## Search over pressure for a target lattice parameter c of NaAlBrN (R3m)

For NaAlBrN (R3m), the pressure is sought at which the lattice parameter c equals 20.6628 Å to within 0.0700 Å. The runs were made in VASP with PBEsol. Runs are possible at 0, 1, 2 and 3 GPa and at no other settings.

A first run was made at 0 GPa, giving 21.8189 Å.

It is known that pressure usually shortens the lattice parameters. As the current value is too high, 2 GPa is chosen for the next run, and a value of 20.6529 Å is obtained.

The tolerance is met, so the search is ended here.